## A wanted Young's modulus among crystals that contain mercury

Which of these 15 crystals that contain mercury has a Young's modulus of 60 GPa, within 2 GPa? I calculate the Young's modulus one candidate at a time, with SevenNet-0+D3(BJ) in SevenNet. Each candidate's formation energy, taken from earlier calculations, is shown below.

```
candidate     structure  formation energy (eV/atom)
In2HgS4             I-4                      −0.534
Mg2ZnCd2HgO6         Cm                      −1.520
MgCdHgO3             Cm                      −1.326
MgHgTe2            P3m1                      −0.448
Hg3PBrO4          P2_13                      −1.190
CdHg4S5           I-4m2                      −0.296
ZnHg2Se3             C2                      −0.294
MgCd2HgTe4           Pm                      −0.406
Cd2HgSeS2          Imm2                      −0.491
Mg2HgSeS2          Imm2                      −0.997
Li2HgGeO4        C222_1                      −1.616
MgHg3O4              Pm                      −0.857
HgCdTe2              Cm                      −0.231
ZnCd2HgTe4           Cm                      −0.300
Hg4TeSe3           P3m1                      −0.158
```

Previous results for crystals that contain mercury link formation energy and Young's modulus. Those with a higher formation energy mostly have a lower Young's modulus, and I choose on that basis.

MgCdHgO3 comes first. It gives 52 GPa.

Too low a result was obtained, and the next candidate, Li2HgGeO4, was picked for its lower formation energy of −1.616 eV/atom. Its result is 59 GPa.

This crystal fits, which ends the search.